# Pressure needed for a target mean nearest-neighbour distance in In2CuAg (Pmm2)

At which pressure does In2CuAg (Pmm2) have a mean nearest-neighbour distance of 2.77 Å, within 0.01 Å? To be answered by r2SCAN calculations in VASP. Runs are available only at 0, 4, 8 and 16 GPa.

The first calculation, at 0 GPa, gives 2.82 Å.
The result is too high, and pressure usually brings the atoms closer together. That points to 4 GPa, which was run next and gives 2.80 Å.
Estimate by straight line: 10.0 GPa. Next run at 8 GPa: 2.77 Å.
This is within the tolerance around the target of 2.77 Å, so the search ends here after three runs.